Dependence of the mean nearest-neighbour distance of ScAlN2 (P4/mmm) on the thickness of a film with (110) faces

Calculations with PBEsol, performed in VASP 6.6.1, are used to find the thickness of a film with (110) faces at which ScAlN2 (P4/mmm) has a mean nearest-neighbour distance of 2.078 Å, allowing a deviation of 0.002 Å. Calculations are available only at the settings 4.3, 6.4, 8.6 and 10.7 Å.

Starting at 6.4 Å, the calculation produces 2.063 Å.
This is too low. A single run does not show which way the setting should move, so a second run is made at 8.6 Å. It gives 2.065 Å.
The last step went in the right direction but not far enough, so the next run is made further on, at 10.7 Å. It gives 2.079 Å.
The result falls within the tolerance, which ends the search after three runs.